## Tuning the Young's modulus of Ge (diamond) by share of Ge replaced by Si

The Young's modulus of Ge (diamond) should come to 118 GPa, within 2 GPa. I search over the share of Ge replaced by Si, with PBEsol in VASP 6.6.1. I have no settings other than 0, 37.5, 50, 87.5 and 100 % to work with.

I start at 100 %. It gives 152 GPa. Since the first run sat at an extreme setting and gave too high a value, only one direction is left to search. The next run used 87.5 %. It gave 148 GPa. The last step went the right way, only not far enough. At 37.5 % the result is 134 GPa. Still short of the target. I move further, to 0 %: 117 GPa. That meets the target of 118 GPa, and I end the search. Between the runs, the exact target of 118 GPa would lie at about 2.2 %.